**Which biaxial strain in the (001) plane gives Fe8Co5Ni3 (P2/m) the required mean nearest-neighbour distance**

We search for the biaxial strain in the (001) plane that brings the mean nearest-neighbour distance of Fe8Co5Ni3 (P2/m) to 2.4623 Å within 0.0003 Å, using PBE in VASP 6.6.1. The setup permits calculations at -1.6, -0.8, 0, +0.8 and +1.6 % and at no other settings.

At 0 %, the first run yields 2.4573 Å. The current result is too low, and stretching a crystal usually moves its atoms apart. The search therefore tries +1.6 % next and obtains 2.4633 Å.

Since the results at 0 % and +1.6 % bracket the target, we try +0.8 %, which lies in between, and get 2.4625 Å. The result lies within the tolerance, which ends the search after three runs.